The question was which of 11 crystals that contain tin would reach a minimum direct gap of 1.8 eV, to within 0.1 eV. To answer it, the minimum direct gap was calculated for one candidate after another with PBE+D3(BJ), using the unnamed plane-wave code. Before the search, the volume per atom of each candidate was collected from earlier calculations:

```
candidate  structure  volume per atom (Å³)
HfSnSe4        P-3m1                25.055
Sn2SeS3           Cm                23.364
Zr3SnSe7S       P3m1                24.369
Sn2SeS3        P-3m1                23.352
PtSnSe2S2       C2/m                22.503
Mg2SiSnO6         R3                10.059
ZnSnF6            Pm                13.307
ZnSn2O3       P2_1/m                17.326
Sn4Se3S5          Pm                23.737
GeSnSe2S2         Pm                22.425
MgSnO2          Imma                16.402
```

Since earlier results for crystals that contain tin mostly paired a larger volume per atom with a smaller minimum direct gap, this was used to decide which candidate to try.

I started with Sn2SeS3 (Cm), which gave 1.2 eV. This was too low, so a crystal with a smaller volume per atom was chosen next: ZnSn2O3, whose volume per atom was 17.326 Å³. It gave 0.9 eV. The result for ZnSn2O3 moved away from the target, against the rule of thumb, which showed that the volume per atom was not all that mattered. The search continued. Since the result was below the target, I moved to a smaller volume per atom and took ZnSnF6 (13.307 Å³). This gave 1.9 eV. This identified the crystal that had been sought, so no more candidates were checked.